We look for a maximum gap near the Fermi level of 2.474 eV, within 0.080 eV, among 11 point defects in crystals that contain zinc. Each candidate gets its own PBEsol calculation in VASP. Earlier calculations give the distance to the site's neighbours for each candidate. The values are listed below.

```
candidate   crystal structure                                             defect  mean distance to neighbours (Å)
Mg4Zn3O7                  R3m                                             25% Ag                            2.434
Zn3CdS4                 P-43m                         Sb-doped, cell of 32 atoms                            2.682
MgZn2CdSe4                 Pm                                           12.5% Ga                            2.565
TiZnO3                    R3c                         Ga-doped, cell of 40 atoms                            2.010
Mg2ZnO3                I4/mmm  6.67% N, +0.75% biaxial strain in the (001) plane                            2.094
MgZnO2                   Amm2                         Ga-doped, cell of 24 atoms                            2.073
MgZn3Se2S2               P3m1                         Cd-doped, cell of 32 atoms                            2.579
ZnI2O6                   P2_1                                           12.5% Si                            1.632
ZnSiO3                    R32                         Al-doped, cell of 40 atoms                            1.919
Li2ZnGeO4                  Pc                                            6.25% N                            1.976
Mg5ZnO6                  Cmmm                         Au-doped, cell of 48 atoms                            2.276
```

The choice is guided by earlier results. For point defects in crystals that contain zinc, a larger distance to the site's neighbours mostly means a smaller maximum gap near the Fermi level.

1. The search begins with Li2ZnGeO4 with 6.25% N. The result is 1.964 eV.
2. This is too low. The next candidate should have a smaller distance to the site's neighbours. ZnI2O6 with 12.5% Si, at 1.632 Å, gives 2.422 eV.

The result matches the target within the tolerance. The search ends with this crystal after two runs.